Problem: at which biaxial strain in the (001) plane does the mean nearest-neighbour distance of Al2SbAs (P-4m2) reach 2.569 Å, within 0.002 Å? Calculations with PBE in VASP answer this. Results can be obtained for -2, -1, 0, +1 and +2 %, and for no other settings.

At 0 %, the first run gives 2.560 Å. Next step: +2 %, chosen because the value is too low and stretching a crystal usually moves its atoms apart. This run gives 2.580 Å. The straight line through the last two points meets the target near +0.9 %. Next, then, is +1 %, with 2.570 Å. Since this lies within the tolerance of the target value, no further runs are needed.